Using PBEsol in VASP 6.6.1, we compute the basal-plane product of resistivity and mean free path of 11 crystals of three elements one by one until a candidate reaches 6.623 ×10⁻¹⁶ Ω m² within 0.900 ×10⁻¹⁶ Ω m². Earlier calculations provide the Fermi velocity of each candidate, listed in the following table.

```
candidate	structure	mean Fermi velocity (×10⁵ m/s)
NiCu2Ag	P4/mmm	4.81
Sc2AsSe	R-3m	5.81
NbCo2Rh	P4/mmm	3.15
CoNiPt2	I-4m2	2.85
Ti2CuW	P4/mmm	3.31
CoCu2Ag	R3m	4.10
ZrAlC2	R-3m	4.41
InAuPd2	P3m1	5.29
Sc2GeSe	R-3m	5.12
LaAlSi	P-6m2	4.14
HfTaN2	R3m	5.18
```

We select candidates using earlier results for crystals of three elements, in which a higher Fermi velocity mostly accompanies a larger basal-plane product of resistivity and mean free path.

The search begins with LaAlSi, which yields 67.847 ×10⁻¹⁶ Ω m².

Since the result is too high, the next candidate has a lower Fermi velocity. CoNiPt2 (2.85 ×10⁵ m/s) gives 6.763 ×10⁻¹⁶ Ω m².

This makes it the crystal sought, and the search stops here.